We seek the strain along [110] under uniaxial stress at which Al2SbAs (P-4m2) has a uniaxial stress of 0.6 GPa, to within 0.1 GPa, and determine it with PBE+D3(BJ) calculations in VASP 6.6.1. For this question the available settings are -2, -1, +1 and +2 %, and the answer must be drawn from among them.

We begin at −1 % and obtain −0.6 GPa. The value so far is too low. Since more stretching needs more tensile stress, the next setting lies on the side that corrects this, and it is +2 %. It gives 1.3 GPa.

A straight line through the last two runs reaches the target at about +0.9 %. The nearest setting available is +1 %, which gives 0.6 GPa. With this result inside the tolerance, the search is complete. It took three runs.